Finding the right biaxial strain in the (0001) plane for a target density of Li2TaNbO6 (R-3)

The question here: at what biaxial strain in the (0001) plane does the density of Li2TaNbO6 (R-3) reach 6.132 g/cm³, within 0.020 g/cm³? We answer it with PBEsol calculations in Quantum ESPRESSO. Only the settings -2.4, -1.2, 0, +1.2 and +2.4 % can actually be computed here.

The first run, at 0 %, gives 6.037 g/cm³. The current value is too low. From physics, stretching a crystal usually lowers its density, so the search moves on to -1.2 %. The result is 6.130 g/cm³. That meets the target, so we stop after two runs.